At what thickness of a film with (100) faces does the electron affinity of RbLiSe (P4/nmm) come to 1.79 eV, within 0.02 eV? To find out, calculations were run with SCAN in VASP. All structures had first been relaxed using PBEsol, and these calculations start from the relaxed geometries. Calculations are available only at the settings 6.8, 11.4, 16 and 20.5 Å.

Starting at 11.4 Å, the calculation produces 1.53 eV. Since the result is too low and its dependence on the setting is not yet known, a second calculation is made at 20.5 Å, giving 1.40 eV. Because the last step increased the distance to the target, the direction is reversed, and the run at 6.8 Å gives 1.80 eV. That result is within the tolerance, and the search is complete after three runs.